### Screening crystals of two elements for a target minimum direct gap

The search covers 14 crystals of two elements and looks for a minimum direct gap of 1.786 eV, allowing 0.100 eV. Candidates are calculated singly with r2SCAN+D3(BJ), using the unnamed code.

As a starting point, the workflow draws on earlier calculations of the volume per atom, listed here for every candidate.

```
candidate           volume per atom (Å³)
WO2 (R3m)                          11.38
Se2C (Pbcn)                        29.70
HfS2 (Pa-3)                        20.40
As2Se3 (C2/m)                      24.04
In2Se3 (P-3m1)                     25.86
ZnSe (zinc blende)                 22.36
SiC (R3m)                          10.23
InS (R3m)                          26.40
Sb2S3 (C2/m)                       25.53
CdS (P6_3mc)                       25.00
ZnS (R3m)                          19.27
AlN (wurtzite)                     10.30
BiSe2 (C2/m)                       27.83
TiO2 (rutile)                      10.32
```

In earlier results for crystals of two elements, crystals whose volume per atom is larger mostly have a minimum direct gap that is smaller, which serves as a guide for the selection.

Beginning with TiO2, the workflow obtains a minimum direct gap of 2.228 eV.

This is too high, so the next candidate should have a larger volume per atom. The choice is WO2, whose volume per atom is 11.38 Å³, and it gives 1.760 eV.

With this value the crystal meets the requirement, and no further candidates need to be calculated.